We determine the biaxial strain in the (001) plane for which the band gap of SiO2 (rutile) comes to 8.07 eV, within 0.03 eV, by a sequence of calculations with HSEsol in VASP 6.6.1. The crystal structures had previously been relaxed with PBEsol. At settings other than -3, -2, -1 and 0 %, no runs could be done.

The calculation at 0 % serves as a starting point and gives 7.58 eV. At the outermost setting the first result falls short of the target. The remaining candidates all lie on one side of it, so -2 % follows, with the result 7.96 eV. Drawing a straight line through the two most recent results gives an estimate of about -2.6 %. At the nearest available setting, -3 %, the value is 8.09 eV. This result is close enough to the target of 8.07 eV, so the search stops here, after three runs in total.

For reference, the complete sequence of runs is given below.

```
strain (%),band gap (eV)
0,7.58
-2,7.96
-3,8.09
```